For Zr2Al (I4/mcm), the thickness of a film with (101) faces is varied until the work function equals 3.646 eV within 0.002 eV. All runs use PBE in the unnamed plane-wave code. The available settings are limited to 4.2, 8.5, 12.7 and 16.9 Å.

A first run at 4.2 Å gives 3.835 eV. An extreme setting was used first and produced a result above the target. Only one side of the range is left to search. 8.5 Å gave 3.647 eV. With this, the target of 3.646 eV is matched within the tolerance. The search ends here.